### Determination of the share of In replaced by Al at which SrIn2S4 (Cccm) attains a target band gap

The question addressed was at which share of In replaced by Al the band gap of SrIn2S4 (Cccm) attains 3.054 eV, within 0.090 eV. It was answered by PBE calculations performed with Quantum ESPRESSO 7.5. Runs are available at 0, 25, 50, 75 and 100 % only.

At 0 %, a value of 2.160 eV was obtained in the first run. A value below the target was obtained in the first run, which used a setting at one end of the range. The search is therefore continued on the one remaining side, with 25 %. The result is 2.389 eV. According to a straight line through the last two runs, the target lies at about 98 %. The closest setting available, 100 %, gave 3.892 eV. Drawing a straight line through the last two points yields about 58 % for the target. The next run was therefore performed at 50 %, giving 2.720 eV. A straight line through the last two runs reaches the target at about 64 %. The nearest available setting, 75 %, was used next and gave 3.034 eV. The tolerance is met, and the search is concluded with five runs in total.

The complete sequence of runs is given in the following table.

```
share replaced (%)	band gap (eV)
0	2.160
25	2.389
100	3.892
50	2.720
75	3.034
```